The question was which of 15 crystals of three elements has a Debye temperature of 268.47 K, within 10.00 K. We calculated the Debye temperature for one candidate at a time with PET-OMAD-S in UPET 0.3.1.

The volume per atom of each candidate was already known from earlier calculations and is listed below.

| candidate | volume per atom (Å³) |
|---|---|
| TaInNi2 (Heusler) | 14.2 |
| ZrTaCu2 (P-6m2) | 15.8 |
| La3PbTe4 (Pm-3m) | 32.9 |
| In4AsP3 (I-42m) | 26.1 |
| Sr6GaAs5 (P6_3/mcm) | 33.3 |
| NbCu3S4 (I-42m) | 18.1 |
| MgScGe (P6_3/mmc) | 18.5 |
| TaW2N3 (R32) | 10.3 |
| TiCoSb (half-Heusler) | 16.4 |
| Nb6BC3 (Amm2) | 11.9 |
| SiGeSn2 (P2/c) | 27.6 |
| Al8RuOs3 (Immm) | 13.8 |
| TiAlRu2 (Heusler) | 13.6 |
| Si5Ge6Sn (Pm) | 22.3 |
| TaNbAs2 (Pm) | 19.6 |

Among crystals of three elements, a larger volume per atom had mostly gone with a lower Debye temperature in earlier results, and we chose candidates accordingly.

The search began with La3PbTe4. Its Debye temperature was 147.20 K.

Since the result was too low, we chose In4AsP3, with a smaller volume per atom (26.1 Å³). Its result was 275.20 K.

It was within the tolerance, so this crystal was the one sought and the search stopped.